Which biaxial strain in the (010) plane gives TaNbP2 (Imm2) a strain normal to the plane of -0.9 %, to within 0.1 %? Runs with LDA in VASP 6.6.1 settle the question. You can run the calculation only at -1, -0.5, +0.5 and +1 %.

At -0.5 %, the first calculation yields 0.4 %.

The current value is too high. From physics we know that a crystal that is stretched in a plane usually gets thinner across it, so +0.5 % is the sensible next choice. It yields -0.4 %.

A straight line through the last two runs reaches the target at about +1.12 %. The nearest available setting is +1 %, which gives -0.9 %.

That meets the target within the tolerance. The search ends here, after three runs.